## Searching crystals that contain iridium for a target density

Among 10 crystals that contain iridium, one with a density of 10.8 g/cm³ to within 0.3 g/cm³ is sought. Each candidate in turn is calculated with PBE in VASP. Below, each candidate is listed with its mean atomic mass, which is already known.

| candidate | structure | mean atomic mass (u) |
|---|---|---|
| Pt3Ir4 | F-43m | 193.4 |
| Ir4B | Pm-3m | 155.9 |
| IrO | R-3m | 104.1 |
| IrC | zinc blende | 102.1 |
| IrRu2 | fluorite | 131.5 |
| IrF | P4/nmm | 105.6 |
| Pd2IrSi2 | P4/mmm | 92.2 |
| AuIr | rock salt | 194.6 |
| NiPdIrWMo | Cm | 127.4 |
| IrC3 | Im-3m | 57.1 |

Previous results for crystals that contain iridium show mean atomic mass and density rising mostly together, those with a higher mean atomic mass having a higher density. This guides the selection.

The search starts with NiPdIrWMo, which gives 14.4 g/cm³. This is too high, so a crystal with a lower mean atomic mass comes next: IrC3, with a mean atomic mass of 57.1 u. It gives 10.6 g/cm³. With this result the search is complete after two runs, and this crystal is the one sought.